**Crystals of space group C2/m with a prescribed minimum direct gap**

The search covers 15 crystals of space group C2/m, with a minimum direct gap of 4.12 eV, within 0.10 eV, as the aim. One candidate at a time is calculated with LDA in SIESTA 5.4.2.

Each candidate's mean atomic mass, known beforehand, is given below.

| candidate | mean atomic mass (u) |
|---|---|
| BiSbS3 | 85 |
| In2SeS | 85 |
| AlInO3 | 38 |
| YScAl2N4 | 30 |
| InB3N4 | 25 |
| GaSbS3 | 58 |
| Hf2Zn2GeO8 | 53 |
| TiO2 | 27 |
| NbAlO4 | 31 |
| ZrHf2S6 | 71 |
| Al2InN3 | 35 |
| Hf2In2O7 | 64 |
| Si3GeO8 | 24 |
| Ga3AlN4 | 37 |
| Mg5ZnO6 | 24 |

Earlier results for crystals of space group C2/m show that those with a higher mean atomic mass mostly have a smaller minimum direct gap. The choice of candidate follows this rule.

The calculation for BiSbS3, taken first, yields 0.17 eV. Since the result is too low, Mg5ZnO6 is taken next, with its lower mean atomic mass of 24 u. It gives 4.07 eV. The crystal sought is thus found, its value meeting the target of 4.12 eV within the tolerance.